# Searching over biaxial strain in the (010) plane for a target volume per atom in Al6Ni5Pd (C2/m)

The aim here is to find the biaxial strain in the (010) plane that gives Al6Ni5Pd (C2/m) a volume per atom of 12.27 Å³, within 0.01 Å³. I ran the calculations with PBEsol in CP2K. The settings are limited to -1.5, -0.75, 0, +0.75 and +1.5 %, so any run has to use one of them.

My first run was at +1.5 %. It gave 12.41 Å³. The current value is too high. Stretching a crystal usually gives it more volume, so I chose +0.75 % as the next setting. It gave 12.33 Å³. A linear estimate from the last two runs points to about +0.19 %. I used 0 %, the closest available setting, and it gave 12.27 Å³. Since this lies within the tolerance, no further runs were needed. The search took three runs in total.

For reference, here are all of these runs in the order they were carried out.

```
strain (%)  volume per atom (Å³)
1.5                        12.41
0.75                       12.33
0                          12.27
```